For BaSrSeO (P4/mmm), the pressure is sought at which the minimum direct gap equals 1.696 eV within a tolerance of 0.008 eV. The minimum direct gap is calculated with vdW-DF-C09 using SIESTA 5.4.2. Calculations are available only at 0, 2, 4 and 6 GPa.

At 2 GPa, the starting point, the calculation gives 1.745 eV.
The value lies above the target, but with only one point the direction in which to proceed is undetermined. A run at 6 GPa gives 1.630 eV.
The last two results, joined by a straight line, point to about 3.7 GPa. The nearest available setting is used, at 4 GPa, and gives 1.699 eV.
The value is thus close enough to the target of 1.696 eV, and the search concludes.